Target: a refractive index of 2.15 ± 0.03, among 9 crystals with the rock-salt structure. Each refractive index is calculated individually with r2SCAN+D4 in the unnamed plane-wave code.

For each candidate, the band gap is already known from previous calculations:

| candidate | band gap (eV) |
|---|---|
| MgSe | 2.498 |
| KCl | 5.867 |
| SrO | 3.797 |
| NaF | 7.312 |
| RbCl | 5.588 |
| CaO | 4.197 |
| LiF | 10.399 |
| CsCl | 5.516 |
| AgCl | 1.476 |

The choice of candidate follows a trend seen in earlier results for crystals with the rock-salt structure: a larger band gap mostly comes with a lower refractive index. First, LiF is calculated, giving a refractive index of 1.41. The value falls short. CsCl, with a smaller band gap of 5.516 eV, is tried next and gives 1.53. Since the value is too low, we choose AgCl, whose band gap is smaller at 1.476 eV. The result is 2.14. After three runs, AgCl reaches 2.14 and so matches 2.15.